## Matching a wanted density of states near the Fermi level within a set of films with (001) faces that contain carbon

The question is which of 12 films with (001) faces that contain carbon has a density of states near the Fermi level of 0.147 states/eV per atom, within 0.020 states/eV per atom. We calculate the density of states near the Fermi level one candidate at a time, with PBEsol in GPAW.

The table below gives the mean nearest-neighbour distance of the candidates, as found in earlier calculations.

\begin{tabular}{lrrr}
\hline
candidate & crystal structure & film & mean nearest-neighbour distance (Å) \\
\hline
SnC(001) & Pnnm & 5.3 Å & 1.804 \\
ZrHf2C3(001) & Immm & 14.7 Å & 2.263 \\
Zr2Hf3C5(001) & – & 12 Å, Zr at the surface & 2.273 \\
TiTa2C3(001) & I4/mmm & 13.2 Å & 2.130 \\
Ta2NbC3(001) & Immm & 14.2 Å & 2.175 \\
VC(001) & rock salt & 8.2 Å & 1.985 \\
Co2C(001) & Pnnm & 7.1 Å & 1.852 \\
GeC(001) & rock salt & 6.5 Å & 2.153 \\
Ta3Nb2C5(001) & – & 11 Å, Nb at the surface & 2.173 \\
NbInC2(001) & – & 9 Å, In at the surface & 2.231 \\
TaC(001) & – & 11 Å, Ta at the surface & 2.170 \\
ZrC(001) & – & 9 Å, Zr at the surface & 2.282 \\
\hline
\end{tabular}

In earlier results for films with (001) faces that contain carbon, the mean nearest-neighbour distance and the density of states near the Fermi level mostly move in opposite directions: a larger mean nearest-neighbour distance tends to come with a lower density of states near the Fermi level. This informs which candidate we take. The first candidate is VC(001), and its density of states near the Fermi level comes out as 0.599 states/eV per atom. Too high. The next candidate, Zr2Hf3C5(001), has a larger mean nearest-neighbour distance of 2.273 Å and gives 0.160 states/eV per atom. That matches the target of 0.147 states/eV per atom, so this crystal is the one sought.